At which strain along [110] under uniaxial stress does the uniaxial stress of Si7C (P-4m2) come to −2.35 GPa, within a tolerance of 0.50 GPa? This is established through calculations with r2SCAN using VASP 6.6.1. The set of permitted settings comprises -3, -1.5, +1.5 and +3 % and nothing beyond these.

The first run, at +3 %, gives 4.80 GPa.

It is known that more stretching needs more tensile stress. As the value at this stage is too high, the search proceeds to −1.5 %, which gives −2.33 GPa. With this result the target of −2.35 GPa is met within the tolerance, and the search is complete.